Candidates: 12 selenium-doped crystals. Target change in volume per atom: 2.9 %, within 0.1 %. Method: PBEsol in the unnamed plane-wave code, one candidate at a time. The table lists the distance to the site's neighbours for each candidate. The values come from earlier calculations.

```
candidate  crystal structure                      defect  mean distance to neighbours (Å)
TaNbP2                    Pc  Se-doped, cell of 32 atoms                            2.569
CdSiP2                 I-42d  Se-doped, cell of 32 atoms                            2.495
MgAl2O4               spinel  Se-doped, cell of 56 atoms                            2.367
Al4C3                   R-3m  Se-doped, cell of 49 atoms                            1.813
SnS2                   Fd-3m  Se-doped, cell of 24 atoms                            2.524
CaSiO3      cubic perovskite  Se-doped, cell of 40 atoms                            2.170
MgO2                    Pa-3  Se-doped, cell of 48 atoms                            1.820
SrSO3                 P2_1/m  Se-doped, cell of 30 atoms                            1.709
AlN              zinc blende  Se-doped, cell of 54 atoms                            2.272
GaAs                    Pa-3  Se-doped, cell of 32 atoms                            2.576
Al2InAsP2               P3m1  Se-doped, cell of 54 atoms                            2.597
Al2Ga3As5                R3m  Se-doped, cell of 40 atoms                            2.562
```

Earlier results for selenium-doped crystals show a trend. Those with a larger distance to the site's neighbours mostly have a smaller change in volume per atom. This guides the choice. First up: Se-doped Al2InAsP2, with a calculated change in volume per atom of 0.1 %. The value lies below the target. A candidate with a smaller distance to the site's neighbours is needed. Se-doped CaSiO3, at 2.170 Å, gives 6.3 %. Fitting a straight line to the last two points gives a distance to the site's neighbours of about 2.404 Å. Se-doped MgAl2O4, at 2.367 Å, is the nearest match left. It yields 2.7 %. The linear estimate calls for a distance to the site's neighbours near 2.356 Å. The closest remaining candidate is Se-doped AlN, with 2.272 Å. The result is 2.9 %. This crystal meets the target of 2.9 %. The search stops.